Exercise: find the shear strain between [1-100] and [0001] for which the band gap of Pb2SeS (R-3m) equals 0.76 eV to within 0.01 eV. We use HSE06@PBE, as implemented in GPAW 26.7.0. The geometries used here come from an earlier relaxation with PBE. Runs are possible only at the settings 0, +1.5, +3 and +4.5 %.

Step 1: run at 0 %. The value is 0.80 eV. The first setting lies at the end of the range. Its value is too high. So the search continues on the one side that is left, with +1.5 %. This gives 0.76 eV. That is close enough to 0.76 eV. No further run is needed.